### Screening crystals of space group P2 by minimum direct gap

Using PBE+D3(BJ) in VASP, we calculate the minimum direct gap of 11 crystals of space group P2 one at a time until one comes to 2.145 eV, within 0.070 eV. The following table summarises what earlier calculations tell us about the formation energy of each candidate.

```
candidate,formation energy (eV/atom)
ZrHfF8,-3.6894
ZrHfCl8,-1.9345
YTaCl8,-1.7656
ScTaCl8,-1.7079
ZrHfBr8,-1.6399
LaTaCl8,-1.7849
ZrHfBr4Cl4,-1.7870
TaSbCl8,-1.2424
Cu2WSe2S2,-0.3319
ZrHfI4Cl4,-1.5806
ZrHfI8,-1.2450
```

For crystals of space group P2, earlier results suggest that the minimum direct gap is mostly smaller where the formation energy is higher. We let this guide the search.

The first candidate is ZrHfCl8, and its minimum direct gap comes out as 3.606 eV.

The value is too high. TaSbCl8 has a higher formation energy, namely -1.2424 eV/atom, so it comes next, giving 2.042 eV.

The straight line through the last two results meets the target at a formation energy of about -1.2880 eV/atom, so ZrHfI8, with -1.2450 eV/atom, comes next. It gives 1.873 eV.

The result for ZrHfI8 moved away from the target, against the rule of thumb, so the formation energy is not all that counts. We carry on with the search. To bring the result up, we choose ZrHfI4Cl4, whose formation energy is lower at -1.5806 eV/atom. The calculation gives 1.941 eV.

The value is too low. ScTaCl8 has a lower formation energy, namely -1.7079 eV/atom, so it comes next, giving 2.138 eV.

This is the crystal we were looking for, and the search ends here.